The target is a minimum direct gap of 2.1 eV, with a tolerance of 0.1 eV, among 10 crystals of three elements. Each candidate is calculated in turn with r2SCAN in VASP 6.6.1. These calculations start from structures that had already been relaxed with PBEsol. Known values of mean atomic mass for all candidates are listed here.

| candidate | structure | mean atomic mass (u) |
|---|---|---|
| Rb3TaO8 | I-42m | 47.11 |
| CrWO4 | P-42_1m | 49.97 |
| Ga5As3P2 | R3m | 63.53 |
| AlPO4 | P3_121 | 20.33 |
| ScIn2N3 | Cmc2_1 | 52.77 |
| KMnAs | P4/nmm | 56.32 |
| Ta2CdO6 | P4_2/mnm | 63.37 |
| ZnBe3O4 | Amm2 | 19.55 |
| LaCuO2 | R-3m | 58.61 |
| Mg5Cd3S8 | P222 | 44.70 |

Within crystals of three elements, earlier results point to a smaller minimum direct gap for those with a higher mean atomic mass, in most cases. This serves as a guide in the search.

Starting with Mg5Cd3S8, the calculation gives 3.0 eV. The result exceeds the target. Moving to a higher mean atomic mass, the next candidate is ScIn2N3 (52.77 u), which gives 2.1 eV. That makes it the crystal sought, and the search stops after two runs.